We search for the biaxial strain in the (0001) plane that brings the density of GaIn3P4 (R3m) to 4.55 g/cm³, allowing 0.01 g/cm³, using GFN1-xTB in tblite. Only the settings -2.4, -1.6, -0.8 and 0 % can be computed, and the search is restricted to them.

We start at 0 % and obtain 4.41 g/cm³. So far the result is too low. It is known that stretching a crystal usually lowers its density. This points to -1.6 % as the next setting, which yields 4.50 g/cm³.

The straight line through the last two results meets the target at roughly -2.49 %. Running at the nearest setting, -2.4 %, gives 4.55 g/cm³. That meets the target of 4.55 g/cm³ within the tolerance. The search ends after three runs.